The aim is a minimum direct gap of 10.16 eV for BN (wurtzite), with a tolerance of 0.01 eV. The required biaxial strain in the (0001) plane is located by a series of G0W0@LDA calculations in ABINIT. The calculations were carried out on structures that had already been relaxed with PBE. The settings considered here are restricted to 0, +0.5, +1 and +1.5 %.

An initial run is made at +1 % and results in 10.08 eV. The result falls short of the target. A second run, at 0 %, is needed to establish the direction, and it gives 10.25 eV. A straight line through the last two runs reaches the target at about +0.53 %. The nearest available setting, +0.5 %, gives 10.16 eV. The result is therefore sufficiently close to the target of 10.16 eV, and no further runs were needed.

All runs described above are listed in the table below in the order in which they were performed.

| strain (%) | minimum direct gap (eV) |
|---|---|
| 1 | 10.08 |
| 0 | 10.25 |
| 0.5 | 10.16 |